### Search among crystals of space group P-1 for a crystal with a prescribed density

Calculations with VASP at the PBE level were carried out candidate by candidate to find which of 10 crystals of space group P-1 has a density of 16.13 g/cm³ within 0.20 g/cm³. The previously known mean atomic masses of the candidates are collected in the following table.

```
candidate  mean atomic mass (u)
As                           75
Ta                          181
SnSe2                        92
WCl2F4                       47
NaH                          12
YAuC2N2                      56
Br                           80
Al2Cu                        39
NbC2                         39
NaP3                         29
```

For crystals of space group P-1, earlier results indicate that the density is mostly higher where the mean atomic mass is higher. We use this to guide the choice. For the first candidate, NaH, the calculation gives 1.41 g/cm³. Since the result falls short of the target, we moved to a higher mean atomic mass and calculated Ta (181 u), obtaining 16.14 g/cm³. With this result, the search has found the crystal it was looking for, after two runs.